For GePbC2 (P3m1), we want the pressure that gives a mean nearest-neighbour distance of 1.9999 Å within 0.0008 Å. Calculations with LDA in SIESTA 5.4.2 settle this. Runs are possible only at the following settings: 0, 1, 2 and 4 GPa.

The search begins with a run at 0 GPa, which gives 2.0038 Å. So far the result is too high, and pressure usually brings the atoms closer together. That points to 1 GPa as the next setting. It gives 1.9999 Å. This meets the target of 1.9999 Å within the tolerance, so no further runs are needed. In total the search took two runs.